Among 11 films that contain indium, the crystal with an electron affinity of 4.24 eV, within 0.03 eV, was searched for by calculating candidates individually with WC in GPAW 26.7.0. All calculations were carried out on structures relaxed beforehand with PBEsol. Values of band gap for each candidate, taken from earlier calculations, are listed below.

| candidate | crystal structure | film | band gap (eV) |
|---|---|---|---|
| In3SbAsP(100) | Imm2 | 10.9 Å | 0.54 |
| AlIn2Sb3(100) | I-4m2 | 4.5 Å | 1.11 |
| InCuSe2(110) | I-42d | 4.1 Å | 1.36 |
| In2AsN(11-20) | R3m | 7.7 Å | 0.36 |
| InTe(110) | C2/m | 12.4 Å | 0.20 |
| GaInSb2(11-20) | P3m1 | 6.7 Å | 0.50 |
| InSb(10-10) | wurtzite | 15.9 Å | 0.43 |
| InP(110) | zinc blende | 18.7 Å | 0.90 |
| Al2GaIn2P5(010) | Cm | 7.9 Å | 1.36 |
| YGa2InN4(010) | – | 12 Å, Y at the surface | 0.76 |
| InAlN2(100) | Pmn2_1 | 9.9 Å | 1.33 |

Earlier data for films that contain indium suggest that the band gap and the electron affinity vary in opposite directions: where the band gap is larger, the electron affinity is mostly smaller. The choice of candidates followed this pattern.

The first candidate, Al2GaIn2P5(010), gave an electron affinity of 4.09 eV.

To raise the value, a candidate with a smaller band gap was selected. InAlN2(100), with 1.33 eV, gave 4.24 eV.

As the value lies within the tolerance, this is the crystal sought, found after two runs.